# Selection of a crystal with a target minimum direct gap from crystals of space group P-42_1m

Calculations with PBE in Quantum ESPRESSO 7.5 are used to identify which of 9 crystals of space group P-42_1m has a minimum direct gap of 5.0 eV, within 0.1 eV. The candidates are treated one at a time.

Earlier calculations provide the volume per atom for each candidate, as given in the following table.

| candidate | volume per atom (Å³) |
|---|---|
| AlGaWO6 | 10.4 |
| HfGeO4 | 11.3 |
| HfSnO4 | 12.7 |
| ZrSiO4 | 10.4 |
| MgZnF4 | 11.8 |
| TiGeO4 | 10.2 |
| TiSiO4 | 9.3 |
| HfSiO4 | 10.4 |
| HfTiO4 | 11.7 |

In earlier results for crystals of space group P-42_1m, the volume per atom and the minimum direct gap mostly rise together: a larger volume per atom goes with a larger minimum direct gap. This is used to select candidates. Starting with HfSiO4, the calculation gives a minimum direct gap of 3.2 eV. The result lies below the target. Moving to a larger volume per atom, the next candidate is MgZnF4, at 11.8 Å³, and it gives 5.0 eV. The result matches the target of 5.0 eV, so this is the crystal that was looked for.